Selecting from crystals that contain germanium on the basis of density

To find which of 10 crystals that contain germanium reaches a density of 7.67 g/cm³ within 0.40 g/cm³, calculations with PBEsol in the unnamed code are made candidate by candidate.

Already known for each candidate is the mean atomic mass, given in the following table.

```
candidate,structure,mean atomic mass (u)
Ni5Si3Ge2,P4/mmm,52.3
Ge2SnSe3,P-3m1,83.5
W3Ge4,I4/mmm,120.3
Ge2SnSe3,I4/mmm,83.5
Si2GeSnO8,C2,31.3
Si8GeSn,P1,41.6
Si5GeN8,R-3m,23.2
Ge3Sn3N8,C2,49.0
NiIrGe,P4/nmm,107.8
ZrSiGe4Sn2,Cm,80.9
```

For crystals that contain germanium, earlier results indicate that the density is mostly higher where the mean atomic mass is higher. The search uses this as a guide. To begin with, Si5GeN8 is calculated and yields 4.50 g/cm³. With the result below the target, Ni5Si3Ge2 is chosen for its higher mean atomic mass of 52.3 u. It gives 7.40 g/cm³. The crystal thus meets the target within the tolerance, and the search ended.